Among 13 crystals that contain phosphorus, we search for one with a density of 5.2 g/cm³ within 0.1 g/cm³, calculating each candidate separately with PET-OMat-S in UPET 0.3.1.

The candidates, with their known mean atomic mass, are:

| candidate | structure | mean atomic mass (u) |
|---|---|---|
| BaMnBiP | I4/mmm | 108 |
| Al5GaSb5P | Pm | 70 |
| Al5AsP3N | Cm | 32 |
| GaInAsP | Pmc2_1 | 73 |
| Al2InAs2P | Cm | 58 |
| NiP2 | Pa-3 | 40 |
| CdCuGe2P4 | I-4 | 56 |
| WSbP | Cmc2_1 | 112 |
| Al4InAs2P3 | R3m | 47 |
| Al3Sb2P | I-4m2 | 59 |
| Al3Ga2InAsP5 | Cm | 47 |
| AlGa2As2P | P3m1 | 58 |
| AlIn6As5P2 | Cm | 82 |

To guide the choice, we use a trend from earlier results for crystals that contain phosphorus: those with a higher mean atomic mass mostly have a higher density. A first calculation on Al5AsP3N returns 2.8 g/cm³. To bring the value up, the next candidate has a higher mean atomic mass: Al5GaSb5P (70 u). It returns 4.1 g/cm³. The last two results, joined by a straight line, point to a mean atomic mass of about 102 u. Nearest among those left is BaMnBiP (108 u), which yields 6.5 g/cm³. Next, a linear estimate gives a mean atomic mass of about 87 u, and AlIn6As5P2, with 82 u, is the closest candidate left. It gives 4.9 g/cm³. Here the search ends without a result. By the rule that guided it and the outcome of the four runs, the wanted mean atomic mass lies between 82 u and 108 u. Since none of the untried candidates falls in that interval, there is nothing left to compute. The closest value obtained was 4.9 g/cm³, for AlIn6As5P2.